For ZnCdSe2 (P-4m2), we search for the pressure that gives a band gap of 1.025 eV, with a tolerance of 0.010 eV. The calculations use PBEsol+D3 in GPAW 26.7.0. The settings we are able to run are 0, 2, 4 and 6 GPa, and no others.

Our starting point is 0 GPa, with a result of 0.822 eV. The first run used the setting at one end of the range, and its result was too low. That leaves only the settings on one side, so the next run uses 2 GPa, which gives 0.900 eV.

The linear estimate from the last two runs is about 5.2 GPa. At 6 GPa, the nearest available setting, we get 1.031 eV. That falls within the tolerance, so the search is finished.